# Dependence of the Drude plasma energy of MgB2 (P6/mmm) on biaxial strain in the (11-20) plane

The target is a Drude plasma energy of 7.300 eV for MgB2 (P6/mmm), within 0.010 eV. The corresponding biaxial strain in the (11-20) plane is located by a sequence of r2SCAN calculations in the unnamed plane-wave code. The available runs are restricted to -2.4, -1.6, -0.8 and 0 %, and no intermediate settings can be computed.

The initial run is made at -2.4 % and yields 7.341 eV. The search began at an extreme of the available settings. The value obtained there was too high, which leaves only settings on one side. Of these, -1.6 % is taken next and gives 7.269 eV. Neither -2.4 % nor -1.6 % gives a result within the tolerance, although they are neighbouring settings and the target, 7.300 eV, lies between their results. The closest result is 7.269 eV, for -1.6 %. A linear estimate places the target at about -1.94 %.